Finding the pressure at which TiH2 (fluorite) reaches a set lattice parameter a

This search concerns TiH2 (fluorite): which pressure gives a lattice parameter a of 4.36 Å, within 0.01 Å? Each run is a PET-OMat-S calculation in UPET 0.3.1. The settings available for the runs are 0, 3, 6 and 9 GPa, and no others.

We start at 0 GPa and get 4.43 Å. The value so far is too high. Since pressure usually shortens the lattice parameters, we move to 6 GPa, which gives 4.36 Å. This is within the tolerance, so the search ends here.